### Finding a crystal with a chosen minimum direct gap among films that contain nitrogen

Target: minimum direct gap of 3.4 eV ± 0.1 eV among 14 films that contain nitrogen. Candidates are calculated one by one with PBEsol in VASP. The candidates and their mean nearest-neighbour distances, as found in earlier calculations, are as follows.

| candidate | crystal structure | film | mean nearest-neighbour distance (Å) |
|---|---|---|---|
| ZnGeN2(11-20) | P3m1 | 4.8 Å | 1.832 |
| YSc2AlN4(010) | Cm | 6.3 Å | 1.966 |
| B3P2N(100) | Imm2 | 7.5 Å | 1.660 |
| Al2GaN3(100) | Cmc2_1 | 14.1 Å | 1.869 |
| In2AsN(11-20) | P3m1 | 7.7 Å | 2.236 |
| AlGaAsN(11-20) | R3m | 3.6 Å | 1.972 |
| InN(11-20) | wurtzite | 3.5 Å | 2.054 |
| Ga2PN(11-20) | R3m | 3.5 Å | 1.959 |
| MgSnN2(11-20) | R3m | 5.1 Å | 1.994 |
| Y2Sc3N5(100) | C2/m | 9.5 Å | 2.137 |
| Li4PC2N3(110) | Amm2 | 4.0 Å | 1.574 |
| CaGeN2(110) | I-42d | 5.7 Å | 1.954 |
| In2PN(100) | Pmn2_1 | 5.7 Å | 2.215 |
| ScAlN2(010) | Pmmn | 10.9 Å | 2.079 |

Among films that contain nitrogen, a larger mean nearest-neighbour distance has mostly gone with a smaller minimum direct gap in earlier results. The search uses this to pick candidates. Run 1, Ga2PN(11-20): 2.5 eV. Below target. Next is ZnGeN2(11-20), with a smaller mean nearest-neighbour distance of 1.832 Å: 0.6 eV. The result for ZnGeN2(11-20) moved away from the target, against the rule of thumb. Mean nearest-neighbour distance is not all that counts. The search continues. To bring the value up, Li4PC2N3(110) is chosen for its smaller mean nearest-neighbour distance (1.574 Å). Result: 3.4 eV. That is within the tolerance around the target of 3.4 eV, so this crystal is the answer. The search took three runs.